Tuning the mean nearest-neighbour distance of TiAl3 (I4/mmm) by biaxial strain in the (001) plane

The aim is to find the biaxial strain in the (001) plane at which the mean nearest-neighbour distance of TiAl3 (I4/mmm) reaches 2.66 Å, within 0.01 Å. Calculations with LDA in VASP 6.6.1 answer this. Calculations could be carried out at -0.75, 0, +0.75 and +1.5 % and at no other settings.

We begin at 0 %. The result is 2.68 Å. The result so far is too high. It is known that stretching a crystal usually moves its atoms apart. The next run therefore uses -0.75 %. It gives 2.66 Å. The tolerance is met, and the search stops after two runs.